# Finding a target mean nearest-neighbour distance among crystals that contain copper

This search goes through 11 crystals that contain copper, calculating the mean nearest-neighbour distance of each in turn with PBEsol in Quantum ESPRESSO, until one reaches 1.88 Å within 0.03 Å.

Each candidate's mean atomic mass is known in advance and listed below.

<table>
<tr><th>candidate</th><th>mean atomic mass (u)</th></tr>
<tr><td>CsRb3CuIrC4 (P3m1)</td><td>69</td></tr>
<tr><td>CuPdO2 (R-3m)</td><td>50</td></tr>
<tr><td>NbCu3Se2S2 (Cmm2)</td><td>63</td></tr>
<tr><td>YAl2Cu3O6 (C2/m)</td><td>36</td></tr>
<tr><td>CuIrWMo (Pmm2)</td><td>134</td></tr>
<tr><td>Tl5CuSe8 (P-42m)</td><td>123</td></tr>
<tr><td>CuSn4 (Ccce)</td><td>108</td></tr>
<tr><td>Al3Cu (P-3m1)</td><td>36</td></tr>
<tr><td>MgCuPI (Pmm2)</td><td>61</td></tr>
<tr><td>GaCuO2 (P3m1)</td><td>41</td></tr>
<tr><td>AlCuRu (Imma)</td><td>64</td></tr>
</table>

Guiding the choice is a trend from earlier results for crystals that contain copper: those with a higher mean atomic mass mostly have a larger mean nearest-neighbour distance.

For CsRb3CuIrC4, the first candidate, the mean nearest-neighbour distance is 2.17 Å. Since the result exceeds the target, YAl2Cu3O6 follows, with a lower mean atomic mass of 36 u, and yields 1.88 Å. With a result matching 1.88 Å, this crystal is the one looked for. It took two runs.